We determine the biaxial strain in the (0001) plane at which AlBSb2 (R3m) attains a density of 4.907 g/cm³ to within 0.010 g/cm³, using r2SCAN in GPAW. Only the settings 0, +0.75, +1.5 and +2.25 % are admissible for the calculations.

The first run, at 0 %, gives 4.944 g/cm³. +0.75 % is chosen next because the value is too high and stretching a crystal usually lowers its density. This run gives 4.886 g/cm³. No available setting meets the tolerance. The target 4.907 g/cm³ falls between the results for 0 % and +0.75 %, of which +0.75 % comes closest at 4.886 g/cm³, and a straight line between them reaches the target near +0.48 %.